This part of the data set records a search for the strain along [0001] under uniaxial stress that brings the maximum atomic spin moment of CoIr (R-3m) to 1.57 μB, to within 0.01 μB, using calculations with PBEsol in Quantum ESPRESSO 7.5. Because runs are possible only at -2.4, -1.2, 0, +1.2 and +2.4 %, any setting outside this list lies beyond what the data set can address.

The initial run is made at 0 % and gives 1.62 μB. The value is above the target. Since one run alone does not tell in which direction to go, a second one follows at +2.4 %, giving 1.67 μB. According to a linear estimate based on the last two runs, the target is reached at about -2.4 %. The nearest available setting is -2.4 %, where the result is 1.57 μB. This is within the tolerance of the target, so the search ended here after three runs.